At which biaxial strain in the (010) plane does the density of W3MoTe8 (Pmm2) come to 8.867 g/cm³, within 0.030 g/cm³? rev-vdW-DF2 calculations in VASP were used to find out. Runs were possible only at -1.5, 0, +1.5 and +3 %.

The starting point was -1.5 %. The result was 9.280 g/cm³.

Because stretching a crystal usually lowers its density, and because the value so far was too high, the search continued with +1.5 %. This run gave 8.875 g/cm³.

That value lay within the tolerance, and the search was closed.